# On the pressure required for a given density of MgGe2PbN4 (Cm)

The task is to find the pressure at which the density of MgGe2PbN4 (Cm) reaches 6.260 g/cm³, within 0.030 g/cm³. This is answered by calculations with PBE in Quantum ESPRESSO 7.5. Runs are possible at 0, 2.5, 5, 7.5 and 10 GPa, and at no intermediate or other setting.

At 7.5 GPa, the first calculation yields 6.727 g/cm³. With the value too high, the choice of the next setting follows from physics: pressure raises the density. The run at 2.5 GPa gives 6.419 g/cm³.

Taking the last two runs and assuming a straight line, the target is expected near -0.1 GPa. The nearest possible setting is 0 GPa, and it gives 6.247 g/cm³. The result agrees with the target of 6.260 g/cm³ within the tolerance, so the search is complete after three runs.

All of the runs discussed above appear in the following table, in chronological order.

| pressure (GPa) | density (g/cm³) |
|---|---|
| 7.5 | 6.727 |
| 2.5 | 6.419 |
| 0 | 6.247 |